## The uniaxial stress of CdCl2 (R-3m) as the strain along [11-20] under uniaxial stress is varied

Using VASP and PBE+D3(BJ), we look for the strain along [11-20] under uniaxial stress at which the calculated uniaxial stress of CdCl2 (R-3m) equals 0.9 GPa, allowing a deviation of 0.1 GPa. The calculations in this exercise can only be run at the following settings: -2, -1, +1 and +2 %.

We begin with a run at -1 %, which gives -0.4 GPa. Our current result is too low, and we know that more stretching needs more tensile stress. This tells us which side of the range to search, and the next run, with +2 %, gives 0.8 GPa. This result is within the tolerance, which completes the search.